The question addressed is at which biaxial strain in the (001) plane the strain normal to the plane of TiPtSn (half-Heusler) comes to −1.7 %, within 0.3 %. It is answered with r2SCAN calculations in GPAW 26.7.0. Runs are restricted to -3, -1.5, +1.5 and +3 %.

A first run is made at −3 % and gives 3.5 %. Because a crystal that is stretched in a plane usually gets thinner across it, and the value so far is too high, the search was moved to −1.5 %. A value of 1.7 % was found. A linear estimate from the last two runs places the target at about +1.3 %. The run is made at +1.5 %, the nearest available setting, and gives −1.5 %. With this, −1.7 % is reached within the tolerance, and no further setting is tried.